At which isotropic strain does the pressure of AlN (wurtzite) reach 15.92 GPa, give or take 1.00 GPa? Calculations with LDA in the unnamed code can answer that. Runs are possible at -3, -2.4, -1.8, -1.2 and −0.6 %, and at no other settings.

A first calculation at −2.4 % yields 17.67 GPa.

With the current value too high, we can use a simple physical fact. Compressing the lattice raises the pressure. Following this, the search moves to −1.8 % and obtains 12.75 GPa.

The target of 15.92 GPa turns out to lie in a gap between two neighbouring settings, −2.4 % and −1.8 %. Neither result is within the tolerance, so no setting qualifies. The closer one is −2.4 %, with 17.67 GPa, and a straight-line estimate between them places the target at about −2.19 %.